The question is at which share of Ga replaced by Al the volume per atom of ScGa3In2N6 (Cm) reaches 13.32 Å³, within 0.05 Å³. We answer it with PET-OMat-S calculations in UPET 0.3.1. Any run has to use one of 0, 33.3, 66.7 and 100 %. Settings in between are not available.

The first calculation is at 0 %, and it gives 13.63 Å³. The first run used an end of the available range and gave a value above the target. Only settings on one side remain, so 33.3 % is run next. It gives 13.40 Å³.

We moved toward the target but not far enough. The next run, at 66.7 %, gives 13.17 Å³. The target 13.32 Å³ falls between the results for 33.3 % and 66.7 %, which sit next to each other in the list of settings. Both miss the tolerance. The best we can do is 33.3 %, with 13.40 Å³. Interpolating linearly, the target would be hit at about 45 %.